Here the strain along [001] under uniaxial stress serves as the setting to be tuned. The goal is a band gap of 2.464 eV for B2PN (P-4m2), within 0.020 eV, as calculated with GFN1-xTB in tblite. Runs could be carried out at 0, +1.5, +3 and +4.5 % and at no other setting.

A first calculation is made at +1.5 %. It yields 2.616 eV. The value exceeds the target. A second setting, 0 %, is tried to see how the result responds. It gives 2.771 eV. Following a straight line through the two latest results, the target should lie near +3.0 %. The run is made at +3 % and yields 2.463 eV. The result meets the target of 2.464 eV within the tolerance. No further run is needed, and the search ends after three runs.